The aim is to find the share of Ge replaced by Pb at which GeSe (single layer) has a film height of 2.59 Å, within 0.02 Å. Method: vdW-DF-cx in SIESTA 5.4.2. The available settings are 0, 25, 62.5 and 75 %, and no others can be run.

Starting at 62.5 % gives 2.91 Å. The value is above the target. With one run the direction is unknown, so a second run follows at 75 %. It gives 2.93 Å. The last step moved away from the target, so the search turns to 25 % on the other side. It gives 2.85 Å. Still short of the target after a step in the right direction. At 0 % the result is 2.60 Å. That result is close enough to 2.59 Å. The search stops after four runs.